Calculations with HSEsol, performed with VASP 6.6.1, are used to establish at which share of S replaced by Se the band gap of K2S (antifluorite) comes to 3.04 eV within 0.02 eV. Relaxation of the crystal structures had been carried out with PBEsol before the present calculations were made. The settings open to calculation are restricted to 0, 25, 50, 75 and 100 %.

The starting point is 50 %, for which 3.14 eV is found.

The value obtained is too high. To establish which way to go, a further run is carried out at 0 %, which yields 3.34 eV.

A straight line through the last two runs reaches the target at about 75 %. The nearest available setting is 75 %, which gives 3.08 eV.

The change was in the right sense but insufficient. A run further on, at 100 %, follows and yields 3.03 eV.

The deviation from the target of 3.04 eV is within the tolerance, so the search stops here, after four runs in all.

Interpolated between the runs, the setting for exactly 3.04 eV is about 95.0 %.